## Looking for the biaxial strain in its plane that gives ZnBi2Te4 (single layer) the wanted film height

This search looks for the biaxial strain in its plane that brings the film height of ZnBi2Te4 (single layer) to 10.53 Å (tolerance 0.02 Å). Calculations use LDA in CP2K 2026.2. The available settings are limited to 0, +1.2, +2.4 and +3.6 %, and the answer must be sought among these.

First run at 0 %: 10.66 Å. Since the first run already used an extreme setting and its value was too high, the search can only move one way. +2.4 % is next and gives 10.38 Å.

The linear estimate says about +1.1 %. We ran the nearest available setting, +1.2 %, and got 10.52 Å. That matches 10.53 Å within the tolerance. Search finished.